**Finding the biaxial strain in the (100) plane that gives Ti2SiGe (Pmma) a chosen mean nearest-neighbour distance**

We want to know at which biaxial strain in the (100) plane the mean nearest-neighbour distance of Ti2SiGe (Pmma) comes to 2.584 Å, allowing a deviation of 0.002 Å. Calculations with PBEsol in VASP give the answer. Keep in mind that the settings are fixed in advance. Only 0, +1.5, +3 and +4.5 % can be used.

A first calculation at 0 % yields 2.576 Å. To correct a value that is too low, we use the fact that stretching a crystal usually moves its atoms apart. This leads to +3 %, and the run gives 2.595 Å. Following a straight line through the last two points, the target should lie near +1.3 %. So the next run is at +1.5 %, the closest setting, and gives 2.584 Å. With this result close enough to 2.584 Å, the search ends after three runs.

The table below lists all the runs described above, in the order in which they were carried out.

\begin{tabular}{lr}
\hline
strain (\%) & mean nearest-neighbour distance (Å) \\
\hline
0 & 2.576 \\
3 & 2.595 \\
1.5 & 2.584 \\
\hline
\end{tabular}